**A hunt through crystals that contain oxygen for a given density**

Can one of 10 crystals that contain oxygen reach a density of 5.4 g/cm³? A match within 0.2 g/cm³ counts. We test candidates one after another with PBE, run in SIESTA.

The mean atomic mass of every candidate is already known. The table lists it.

```
candidate            mean atomic mass (u)
Na2NiH4Se2O10 (P-1)                  22.5
AlInCdO4 (R3m)                       45.5
ZrHfO4 (Cmmm)                        55.6
TaRuPb2O6 (P4/mmm)                   79.2
RhO2 (fluorite)                      45.0
LuHO2 (Pmn2_1)                       52.0
NaCoO2 (R-3m)                        28.5
Ag2O (CdI2 type)                     77.2
ZnO (zinc blende)                    40.7
LiTi2GaO6 (P4/mmm)                   26.8
```

For crystals that contain oxygen, earlier results point one way. When the mean atomic mass is higher, the density is mostly higher too. That helps decide which candidate to try.

The search begins with NaCoO2. The calculation gives 4.9 g/cm³.

That falls short. Next is ZnO, whose mean atomic mass is higher at 40.7 u. The calculation yields 5.5 g/cm³.

So the search has found its crystal. It took two runs.